Finding the biaxial strain in the (0001) plane that gives Al4TeSeS2 (P3m1) the wanted maximum zone-centre phonon frequency without LO shift

At which biaxial strain in the (0001) plane does the maximum zone-centre phonon frequency without LO shift of Al4TeSeS2 (P3m1) reach 516.27 cm⁻¹, within 0.60 cm⁻¹? I answer this question with SevenNet-l3i5+D3(BJ) calculations in SevenNet. I can only run the calculation at the following settings: 0, +0.5, +1 and +1.5 %.

I start with a run at +0.5 % and obtain 518.11 cm⁻¹. That is too high, and a single run does not tell me which way to go, so I make a second run at 0 %. It gives 521.19 cm⁻¹. From the last two runs, a straight line suggests about +0.80 %. I take +1 %, the nearest available setting, which gives 515.15 cm⁻¹. No setting meets the tolerance. The target of 516.27 cm⁻¹ lies between the results for +0.5 % and +1 %, which are neighbours, but neither is close enough. The closest is +1 %, with 515.15 cm⁻¹. A straight line between the two results reaches the target at about +0.81 %.